The exercise asked at which biaxial strain in the (111) plane the mean nearest-neighbour distance of CsHgF3 (cubic perovskite) reached 2.453 Å, within 0.002 Å. Calculations with r2SCAN in VASP 6.6.1 were used to answer it. Runs could be carried out only at -3.6, -2.4, -1.2 and 0 %, so the search was restricted to these settings.

A first run was made at 0 %. It gave 2.489 Å. At this stage the value was too high. It is known that stretching a crystal usually moves its atoms apart. The search therefore continued with -1.2 %, and the result was 2.476 Å. Treating the last two results as lying on a straight line gave an estimate of about -3.3 %, so the next run was made at -3.6 %, yielding 2.453 Å. With the result inside the tolerance around the target of 2.453 Å, the search finished after three runs.